# Finding the biaxial strain in the (110) plane that gives MgZnCu6 (P4/mmm) the wanted density

We want to find the biaxial strain in the (110) plane at which MgZnCu6 (P4/mmm) has a density of 7.86 g/cm³, within 0.02 g/cm³. The runs are done with PBEsol in VASP 6.6.1. Keep in mind that calculations are available only at -1.6, -0.8, 0, +0.8 and +1.6 %, so the answer has to be one of these settings.

We start at 0 % and obtain 7.93 g/cm³.

So far the result is too high. Recall that stretching a crystal usually lowers its density. Following that, we try +0.8 % next and obtain 7.85 g/cm³.

The result lies within the tolerance, and we are done.